A search among crystals with the rock-salt structure for a prescribed minimum direct gap

This study searches 12 crystals with the rock-salt structure for a minimum direct gap of 4.5 eV within 0.2 eV. Each candidate is evaluated in turn with PBEsol as implemented in the unnamed code. The shortest interatomic distance of each candidate, known from earlier calculations, is listed below.

| candidate | shortest distance (Å) |
|---|---|
| YN | 2.43 |
| AlN | 2.02 |
| SrTe | 3.30 |
| PbS | 2.95 |
| SrO | 2.56 |
| LiBr | 2.71 |
| MgO | 2.11 |
| CaSe | 2.93 |
| LiCl | 2.53 |
| CaO | 2.38 |
| MgSe | 2.73 |
| MgS | 2.59 |

The choice of candidates is guided by the observation, from earlier results for crystals with the rock-salt structure, that a larger shortest interatomic distance tends to coincide with a smaller minimum direct gap. The initial calculation, for SrTe, returns a minimum direct gap of 2.3 eV. The result is below the target, so CaSe, with a smaller shortest interatomic distance of 2.93 Å, is calculated next and gives 2.9 eV. As this falls short of the target, a crystal with a smaller shortest interatomic distance is chosen next: MgS, with 2.59 Å, which gives 3.7 eV. A linear estimate based on the two latest results gives a shortest interatomic distance of about 2.25 Å. The closest remaining crystal, CaO (2.38 Å), yields 3.9 eV. With the value too low, a smaller shortest interatomic distance is sought, and MgO (2.11 Å) is selected. It returns 4.6 eV. This crystal thus satisfies the target, and the search ends after five runs in total.